Which of 14 crystals that contain titanium reaches a volume per atom of 15.297 Å³? A deviation of up to 0.300 Å³ is accepted. The candidates are calculated one after the other, using r2SCAN in the unnamed code.

Known mean atomic masses of the candidates:

```
candidate,mean atomic mass (u)
TiCd (P4/nmm),80.1
TiWSi4 (F222),57.3
TiRuGe (P4/nmm),73.9
TiNbAl5Mo (P4/mmm),46.5
Ti4In2SiO (P-3m1),58.1
Ti5NbC3 (P31m),40.9
Ti3GeO8 (P4/mmm),28.7
ZrTiNb2B8 (Cmmm),34.3
TiMoC (I4_1md),51.9
TiTa2Mo3 (P4/mmm),116.3
TiVP4O14 (P1),22.3
TiNbInC (P6_3mc),66.9
TiNi6Ir2Si3 (Pm),72.4
HfTiNi2Sn2 (Pmn2_1),96.9
```

For crystals that contain titanium, earlier results link the mean atomic mass to the volume per atom. A higher mean atomic mass mostly means a larger volume per atom. Candidates are chosen accordingly.

1. The first candidate is Ti3GeO8. Its volume per atom comes out as 9.129 Å³.
2. Since the value is too low, TiRuGe follows. Its mean atomic mass of 73.9 u is higher. The calculation gives 16.116 Å³.
3. By a straight line through the last two points, the target needs a mean atomic mass of about 68.6 u. Of the remaining crystals, TiNbInC is closest with 66.9 u. It yields 15.314 Å³.

This crystal matches the target of 15.297 Å³. The search is complete after three runs.